**Finding a crystal of chosen cohesive energy among crystals of two elements**

This brief searches 8 crystals of two elements for a cohesive energy of 6.06 eV/atom within 0.20 eV/atom. Candidates are calculated one by one with LDA in the unnamed plane-wave code.

Below is the volume per atom of each candidate, taken from earlier calculations.

```
candidate   structure  volume per atom (Å³)
LuN         rock salt                  12.6
Ti3Al        P6_3/mmc                  15.6
NiO2             R-3m                  10.4
ZnS            P6_3mc                  18.6
AlIr        CsCl type                  13.1
GaSb             Immm                  22.1
CoSi2        fluorite                  12.2
TeO2       P2_12_12_1                  14.0
```

Earlier results suggest that, within crystals of two elements, the cohesive energy is mostly lower where the volume per atom is larger. This informs the next choice.

Starting with ZnS, the calculated cohesive energy is 3.72 eV/atom. That is too low. The next candidate has a smaller volume per atom: LuN (12.6 Å³), which gives 7.55 eV/atom. Drawing a straight line through the last two points gives a volume per atom of roughly 14.9 Å³. Nearest among the rest is Ti3Al (15.6 Å³), yielding 6.14 eV/atom. That matches the target of 6.06 eV/atom within the tolerance, so this is the crystal looked for, found after three runs.